A crystal with a Debye temperature of 163.7 K, within 9.0 K, was sought among 12 crystals that contain zinc. The Debye temperature was calculated for one candidate after another with SevenNet-l3i5 in SevenNet 0.13.0.

For each candidate the mean nearest-neighbour distance was known beforehand from earlier calculations, as shown in the following table.

```
candidate     structure  mean nearest-neighbour distance (Å)
MgZn3Se2S2          R3m                               2.4140
CaZn3O4           P-43m                               2.0476
Zn3CuO4           Pm-3m                               2.1551
Mg2ZnCdO4            Pm                               2.0157
MgZnCd3Te5           Cm                               2.7798
Mg2Zn2SeS3         P3m1                               2.4089
MgZnTeSe           Pmm2                               2.5921
ZnCu2GeTe3Se         P1                               2.5037
Zn5CoO6            P3m1                               2.0032
MgZn4HgO6            Cm                               2.0143
ZnCdCu2O4        P4/mmm                               2.1944
ZnCdHgSe3          Imm2                               2.5995
```

Among crystals that contain zinc, earlier results indicate that the Debye temperature is mostly lower where the mean nearest-neighbour distance is larger. This served as a guide in the search. The search was started with Zn5CoO6, which gave 375.2 K. The result exceeded the target, and ZnCdHgSe3, whose mean nearest-neighbour distance was 2.5995 Å, was chosen for its larger mean nearest-neighbour distance. It gave 176.1 K. To bring the result down, MgZnCd3Te5 was taken next, as its mean nearest-neighbour distance of 2.7798 Å is larger. It gave 163.5 K. This lies within the tolerance, and the search was stopped after three runs, with this crystal as the result.